## Dependence of the surface energy of CdAuSn2 (P-3m1) on thickness of a film with (10-10) faces

At which thickness of a film with (10-10) faces does CdAuSn2 (P-3m1) attain a surface energy of 0.457 J/m², within 0.009 J/m²? The question was addressed by a series of PET-MAD-S 1.6 calculations in UPET. Only the settings 3.9, 7.8, 11.7 and 15.6 Å can be used for the runs.

The first run, at 11.7 Å, gave 0.636 J/m². The value exceeds the target, and with a single point the direction of change is unknown. A second calculation at 15.6 Å gave 0.640 J/m². The last step went the wrong way, so the next run was placed on the other side, at 7.8 Å. It gave 0.595 J/m². The change was in the right direction but insufficient, and 3.9 Å was therefore tried next, yielding 0.454 J/m². The required value of 0.457 J/m² is reproduced within the tolerance. No further settings were tried.